# Selection of a crystal by mean nearest-neighbour distance from crystals of space group Fmmm that contain copper

This search looked for a crystal among 10 crystals of space group Fmmm that contain copper whose mean nearest-neighbour distance came to 2.6755 Å within 0.0070 Å, calculating each candidate in turn with PBEsol in VASP 6.6.1. Each candidate was listed with its mean atomic mass, which was known beforehand.

| candidate | mean atomic mass (u) |
|---|---|
| CuGe2 | 69.6 |
| GaCu5Hg2 | 98.6 |
| AlGaCu | 53.4 |
| Mn4Al8Co2CuAu | 50.9 |
| AlCuRh | 64.5 |
| Rb2Cu3S4 | 54.4 |
| AlCuRu | 63.9 |
| AlInCu | 68.4 |
| AlTlCu | 98.3 |
| CaCu2Si2 | 44.7 |

Since earlier results for crystals of space group Fmmm that contain copper had mostly paired a higher mean atomic mass with a larger mean nearest-neighbour distance, this relation was used to pick the next candidate.

The search started with Mn4Al8Co2CuAu, for which the result was 2.5174 Å. This was too low, so a crystal with a higher mean atomic mass came next: AlTlCu, with 98.3 u. It gave 2.6712 Å. The result matched the target of 2.6755 Å within the tolerance, so this crystal was the one sought.